## Searching crystals that contain titanium for a target effective electron mass

Among 11 crystals that contain titanium, the workflow searches for one with an effective electron mass of 1.205 mₑ within 0.040 mₑ. The effective electron mass is obtained from MS2 calculations in VASP, one candidate at a time. Before these calculations, the structures had been relaxed with a different method, PBEsol. Before the search begins, the minimum direct gap of each candidate is taken from earlier calculations and listed in the table that follows.

```
candidate           minimum direct gap (eV)
Sr3HfTiO7 (I4mm)                       2.52
Ba2HfTiO6 (P4/mmm)                     2.77
TiSiO4 (P6_3mc)                        4.49
TiSiC2 (P3m1)                          1.29
BaSrTi2O6 (P4mm)                       2.63
ZrTiSn2O6 (I4mm)                       2.32
Lu2Ti2O7 (Fd-3m)                       3.04
Sc2Ti2O7 (Fd-3m)                       2.71
TiO2 (P3_121)                          3.86
BaCaTi2O6 (I-42m)                      2.36
TiSiSn2O8 (P3m1)                       3.41
```

Previous results for crystals that contain titanium point to a common trend, in which candidates with a larger minimum direct gap mostly have a larger effective electron mass. This trend is used to pick the next candidate. Starting with BaSrTi2O6, the calculated effective electron mass is 0.615 mₑ. To bring the value up, the next candidate should have a larger minimum direct gap. The choice is TiSiSn2O8, at 3.41 eV, which gives 0.779 mₑ. The last result falls short of the target, so TiO2 is calculated next, with a larger minimum direct gap of 3.86 eV. It gives 1.186 mₑ. The search is complete after three runs, because this crystal matches the target within the tolerance.